Which of the boron-doped crystals that contain nitrogen has the desired change in volume per atom?

Out of 11 boron-doped crystals that contain nitrogen, we look for a crystal whose change in volume per atom comes to 0.912 %, allowing 0.200 %. Its change in volume per atom is computed candidate by candidate with PBE in VASP 6.6.1.

The distance to the site's neighbours of every candidate is already known from earlier calculations, as the following table shows.

```
candidate,crystal structure,defect,mean distance to neighbours (Å)
Si3Ge3N8,P-6,"B-doped, cell of 28 atoms",1.62
WMo3N4,P-3m1,"B-doped, cell of 32 atoms",2.19
Si3N4,P31c,"B-doped, cell of 28 atoms",1.61
AlGaInN3,P3m1,"B-doped, cell of 24 atoms",1.74
Mg2SiSnN4,I-4,"B-doped, cell of 32 atoms",1.62
Ge3N4,P6_3/m,"B-doped, cell of 28 atoms",1.62
MoN,P6_3mc,"B-doped, cell of 32 atoms",2.19
ZrHfCN,R3m,"B-doped, cell of 28 atoms",2.33
Zr2Hf2CN3,R-3m,"B-doped, cell of 32 atoms",2.32
Si2GeN4,I-42d,"B-doped, cell of 28 atoms",1.62
Nb3AlCN3,Pmm2,"B-doped, cell of 32 atoms",2.20
```

For boron-doped crystals that contain nitrogen, earlier results suggest that the distance to the site's neighbours and the change in volume per atom tend to rise together: a larger distance to the site's neighbours mostly comes with a larger change in volume per atom. This guides the choice of candidates.

The search begins with B-doped Mg2SiSnN4, which yields −1.797 %.

Being below the target, the result points toward a larger distance to the site's neighbours, so we calculate B-doped WMo3N4 (2.19 Å) and find 0.648 %.

A straight line through the last two results puts the target at a distance to the site's neighbours of about 2.25 Å. Of the candidates left, B-doped Nb3AlCN3 comes nearest, at 2.20 Å, and it gives 0.813 %.

With that, the search is over, since this crystal matches the target within the tolerance after three runs.